# Tuning the mean nearest-neighbour distance of CsPbBr3 (cubic perovskite) by share of Br replaced by I

For CsPbBr3 (cubic perovskite), the share of Br replaced by I is sought at which the mean nearest-neighbour distance equals 3.271 Å within a tolerance of 0.008 Å. The mean nearest-neighbour distance is calculated with MACE-MPA-0 using MACE 0.3.16. Calculations are available only at 0, 33.3, 66.7 and 100 %.

At 0 %, the starting point, the calculation gives 3.255 Å. A value that is too low at the very edge of the range leaves only one direction open. Accordingly, 66.7 % is tried next, with a result of 3.358 Å. Since the runs at 0 % and 66.7 % bracket the target, a setting between them is taken next. At 33.3 % the value is 3.293 Å. The search ends without a setting that satisfies the tolerance. Settings 0 % and 33.3 % are neighbours, and the target of 3.271 Å lies between their results. Of these, 0 % comes closest, at 3.255 Å. Interpolating linearly, the target would be reached near 14 %.